Calculations with PBEsol0 in PySCF are carried out at several settings of biaxial strain in the (0001) plane in order to determine where the band gap of Si2SnC3 (P3m1) reaches 1.74 eV, within 0.03 eV. The atomic positions and cell parameters were fixed at the result of a preceding relaxation with PBE. Runs can be carried out at -3, -2, -1 and 0 % only.

The search begins at 0 %, where the result is 1.92 eV. With the first run placed at the limit of the range and its value above the target, the choice of direction is fixed. The workflow proceeds to -1 %, for which the result is 1.73 eV. This is sufficiently close to 1.74 eV, and the search concludes at this point. By interpolation between the runs, exactly 1.74 eV corresponds to a setting of approximately -0.95 %.